The task is to find the shear strain between [11-20] and [1-100] at which CdCN2 (R-3m) has a minimum optical phonon frequency of 194.7 cm⁻¹. A result within 0.5 cm⁻¹ counts. We use r2SCAN in the unnamed code. Keep in mind that we cannot pick any setting we like. Runs exist for 0, +1.2, +2.4 and +3.6 % and nothing else.

Our starting point is +2.4 %. There the value is 187.9 cm⁻¹. The result lies below the target. One run gives no direction, so we test +1.2 %. That gives 191.7 cm⁻¹. From a straight line through the last two results, we expect the target near +0.3 %. The nearest setting on offer is 0 %. There we get 194.4 cm⁻¹. That meets the tolerance. No further runs are needed.